We search for the biaxial strain in the (10-10) plane at which the mean nearest-neighbour distance of GaSb (wurtzite) equals 2.648 Å within 0.002 Å, using PBEsol in SIESTA 5.4.2. Runs can only be done at -3, -2, -1 and 0 %. Nothing in between is available.

The first run, at 0 %, gives 2.661 Å. The value so far is too high. Since stretching a crystal usually moves its atoms apart, the next run moves to −2 %, which gives 2.634 Å. Joining the last two results by a straight line gives about −1.0 % for the target. At −1 %, the nearest setting, the result is 2.647 Å. This lies within the tolerance, and the search ends.